The aim was to find, among 15 crystals that contain lanthanum, a crystal with a band gap of 3.7 eV within 0.2 eV. Calculations used MS2 in VASP, one candidate after another. The table below lists the formation energy of each candidate from earlier calculations.

```
candidate	formation energy (eV/atom)
LaScO3 (P-6m2)	-3.3779
LaNbO4 (P-4m2)	-2.9097
LaGa6 (Pm-3m)	0.2488
KLaTi2O6 (I-42m)	-3.2214
LaAl6 (Pm-3m)	0.4801
KLaZrTiO6 (I-4)	-3.2906
LaScO3 (R-3c)	-3.7199
La2Br3Cl3 (P-6)	-2.3921
LaAlO3 (cubic perovskite)	-3.5522
LaYO3 (R-3c)	-3.6273
LaB6 (Pm-3m)	-0.5699
Ca2La (cubic Laves)	0.2968
LaYO3 (P3m1)	-3.6476
LaMg2 (cubic Laves)	-0.1289
LaBr3 (P6_3/m)	-2.2193
```

Among crystals that contain lanthanum, a higher formation energy mostly goes with a smaller band gap, according to earlier results. This trend guided the search.

For La2Br3Cl3, the first candidate, the band gap is 4.0 eV. The value is too high. The next candidate, LaBr3, has a higher formation energy of -2.2193 eV/atom and gives 3.7 eV. The result lies within the tolerance. This crystal is the one sought for a target of 3.7 eV, found after two runs.